The question is which of these 10 crystals of space group P-3m1 that contain sulfur has a minimum direct gap of 1.387 eV, within 0.070 eV. The minimum direct gap is calculated with LDA (VWN) in FLEUR, one candidate at a time. All geometries come from an earlier relaxation with r2SCAN+D3(BJ). For each candidate the mean atomic mass is already available, as listed here.

```
candidate  mean atomic mass (u)
ZrHf2S6                   71.17
Sn2Se3S                   84.40
BeS                       20.54
In2SeS                    85.17
MoSeS                     68.99
Ga2SeS                    62.62
ZrTiS4                    44.56
Al2SeS                    41.25
ZrSn2S6                   57.89
Mo2SeS3                   61.18
```

For crystals of space group P-3m1 that contain sulfur, earlier results link a higher mean atomic mass to a smaller minimum direct gap in most cases. This is used to pick the next candidate.

1. The first candidate is MoSeS, with a minimum direct gap of 0.762 eV.
2. The last result lies below the target. Going to a lower mean atomic mass, the choice is ZrSn2S6 with 57.89 u, giving 1.436 eV.

This is close enough to 1.387 eV, and the search ends here after two runs.